# Finding the right share of Sn replaced by Zr for a target volume per atom of TiSn3S8 (R-3m)

The question here: at what share of Sn replaced by Zr does the volume per atom of TiSn3S8 (R-3m) reach 22.45 Å³, within 0.03 Å³? We answer it with optB86b-vdW calculations in VASP 6.6.1. Only the settings 0, 33.3, 66.7 and 100 % can actually be computed here.

Starting at 100 %, we obtain 22.00 Å³. We started at the edge of the range and landed too low. From here the search can only go one way, so we try 66.7 %. This gives 22.28 Å³.

The last two runs, joined by a straight line, point to roughly 46 %. We take 33.3 %, the nearest option, which gives 22.44 Å³. This lands close enough to 22.45 Å³, and we stop.